Goal: find the biaxial strain in the (0001) plane that brings the volume per atom of ZrSiC2 (R3m) to 14.0 Å³, give or take 0.1 Å³. Method: PBE, code: CP2K. Only 0, +1.5, +3 and +4.5 % are available as settings for a run.

Our first setting is +1.5 %. It gives 13.8 Å³. The current result is too low. It helps to recall that stretching a crystal usually gives it more volume. Following that, we moved to +4.5 %, with a result of 14.4 Å³.

The linear estimate from the two latest results is about +2.5 %. At +3 %, the nearest available setting, the result is 14.1 Å³. That is close enough to 14.0 Å³ to count, so the search ends after three runs.